# Locating a crystal of required maximum zone-centre phonon frequency without LO shift among crystals that contain zirconium

Which of 12 crystals that contain zirconium has a maximum zone-centre phonon frequency without LO shift of 552 cm⁻¹, within 20 cm⁻¹? The maximum zone-centre phonon frequency without LO shift is calculated with PBEsol in VASP 6.6.1, one candidate at a time. Earlier calculations have already determined the mean nearest-neighbour distance of each candidate. These values are listed here.

| candidate | mean nearest-neighbour distance (Å) |
|---|---|
| Mg2ZrTiO6 (P4mm) | 1.92 |
| ZrHfN2F2 (P-4m2) | 2.21 |
| ZrZn2 (cubic Laves) | 2.72 |
| ZrPt (Cmcm) | 2.75 |
| ZrRh3 (Cu3Au type) | 2.76 |
| ZrNb2C (P6_3/mmc) | 2.41 |
| ZrTiCo2Bi2 (P-4m2) | 2.61 |
| MgZr (CsCl type) | 3.02 |
| BaZrAl2O6 (P4/mmm) | 2.00 |
| Zr4TaC5 (I4/mmm) | 2.27 |
| Sr2ZrTiO6 (I4/m) | 2.10 |
| MgZr (R-3m) | 3.03 |

For crystals that contain zirconium, earlier results suggest that a larger mean nearest-neighbour distance usually comes with a lower maximum zone-centre phonon frequency without LO shift, so the choice follows that trend. The first candidate is ZrPt. Its maximum zone-centre phonon frequency without LO shift comes out as 193 cm⁻¹. A candidate with a smaller mean nearest-neighbour distance should bring the value up. The next one is ZrHfN2F2, whose mean nearest-neighbour distance is 2.21 Å, and it gives 656 cm⁻¹. Joining the last two results by a straight line gives a mean nearest-neighbour distance of about 2.33 Å for the target. Among those left, Zr4TaC5 is closest, at 2.27 Å, and it gives 651 cm⁻¹. This is too high, so a crystal with a larger mean nearest-neighbour distance is taken next: ZrNb2C, with 2.41 Å. It gives 636 cm⁻¹. Since the value exceeds the target, we turn to a crystal with a larger mean nearest-neighbour distance, ZrTiCo2Bi2 (2.61 Å). Its result is 251 cm⁻¹. Taken together, the results so far and the rule that guided the search place the wanted crystal at a mean nearest-neighbour distance between 2.41 Å and 2.61 Å. None of the untried candidates falls in that range, so the search ends without a match. The closest result was that of ZrNb2C, at 636 cm⁻¹.